For Hf2TiMoC4 (C2/m), we vary the strain along [010] under uniaxial stress until the volume per atom matches 11.027 Å³ within 0.005 Å³. All runs use PBEsol in GPAW. The available settings are limited to -1.5, -1, -0.5 and 0 %.

The first run, at 0 %, gives 11.086 Å³. So far the result is too high. From physics, stretching a crystal usually gives it more volume. This points to -0.5 %, and the run gives 11.055 Å³. From a straight line through the two most recent runs, the target lies at roughly -0.95 %. At -1 %, the closest available setting, we find 11.024 Å³. At -1 %, the value of 11.024 Å³ lies within the tolerance, so the search stops here after three runs.